**Finding the biaxial strain in the (0001) plane that gives Ga2TeSe (P-6m2) a chosen maximum zone-centre phonon frequency without LO shift**

Calculations with LDA in CP2K are used to find at which biaxial strain in the (0001) plane the maximum zone-centre phonon frequency without LO shift of Ga2TeSe (P-6m2) equals 303.00 cm⁻¹, within 0.70 cm⁻¹. Calculations are available only at -2.4, -1.2, 0, +1.2 and +2.4 %.

The search begins at 0 %, which gives 298.88 cm⁻¹. The value is too low, and a single run does not tell which direction to take, so a second run follows at +1.2 %, giving 296.29 cm⁻¹. A linear estimate from the two latest runs gives about −1.9 %. Running at −2.4 %, the closest available setting, yields 308.51 cm⁻¹. On a straight line through the last two runs, the target falls at roughly −0.8 %. The next run is therefore at −1.2 %, which gives 303.31 cm⁻¹. The target is reached within the tolerance, and the search finishes here.